**Pressure as a handle on the mean nearest-neighbour distance of In2Cu3Bi (Amm2)**

In this exercise, the pressure is varied until the mean nearest-neighbour distance of In2Cu3Bi (Amm2) lies within 0.0020 Å of 2.6226 Å. The mean nearest-neighbour distance is calculated with r2SCAN in VASP. Runs can only be set up at the following settings: 0, 2.5, 5 and 10 GPa.

At 0 GPa, the first run gives 2.6433 Å. So far the result is too high, and it is known that pressure usually brings the atoms closer together. The search therefore continues with 5 GPa and obtains 2.6224 Å. That is close enough to 2.6226 Å to lie within the tolerance, so the search stops after two runs. Between the runs, an interpolation puts the exact value of 2.6226 Å at about 4.95 GPa.